Which of 8 crystals that contain titanium has an elastic constant C13 of 131 GPa, within 3 GPa? The elastic constant C13 is calculated with PET-OMat-S in UPET, one candidate at a time. The table below lists the volume per atom for each candidate, taken from earlier calculations.

\begin{tabular}{lrr}
\hline
candidate & structure & volume per atom (Å³) \\
\hline
TiCoCuRu & P4mm & 13.00 \\
Ti6GaSb & P-6m2 & 17.14 \\
LaTi2BiO6 & P4/mmm & 12.55 \\
TiMoN & R3m & 12.38 \\
LaTiSO2 & P4/mmm & 15.38 \\
TiCoCuAg & P4mm & 14.19 \\
TiCrCN & R3m & 9.40 \\
HfTi3C3N & R3m & 10.66 \\
\hline
\end{tabular}

For crystals that contain titanium, previous results indicate that the elastic constant C13 is mostly lower where the volume per atom is larger. Candidates are chosen accordingly.

The search begins with HfTi3C3N. Its elastic constant C13 is calculated as 139 GPa. This is too high, so a crystal with a larger volume per atom is taken next: TiMoN, whose volume per atom is 12.38 Å³. It gives 166 GPa. With TiMoN, the value moved the wrong way, despite the guide. The volume per atom does not account for everything, and further candidates are calculated. Since the result is too high, TiCoCuAg is chosen next for its larger volume per atom of 14.19 Å³. The result is 112 GPa. The last two results, joined by a straight line, point to a volume per atom near 13.55 Å³. The closest remaining candidate, TiCoCuRu (13.00 Å³), gives 131 GPa. This crystal fulfils the requirement. No further candidates are examined.